# Exercise: adjusting the biaxial strain in the (110) plane to set the mean nearest-neighbour distance of BeO (P4_2/mnm)

The task is to find the biaxial strain in the (110) plane at which BeO (P4_2/mnm) has a mean nearest-neighbour distance of 1.669 Å, within 0.002 Å. The calculations are carried out with MACE-MPA-0 in MACE. Calculations are possible at 0, +1.5, +3 and +4.5 %, but not at any setting in between.

The first calculation is made at 0 % and gives 1.623 Å. The value so far is too low. Since stretching a crystal usually moves its atoms apart, the next setting should be +1.5 %, which gives 1.637 Å. A linear estimate from the last two runs puts the target at about +4.9 %. The nearest setting we can use is +4.5 %, giving 1.668 Å. That is within the tolerance, so the search finishes after three runs.

All of the runs mentioned in this section are set out in the table below, in order of when they were carried out.

```
strain (%)  mean nearest-neighbour distance (Å)
0                                         1.623
1.5                                       1.637
4.5                                       1.668
```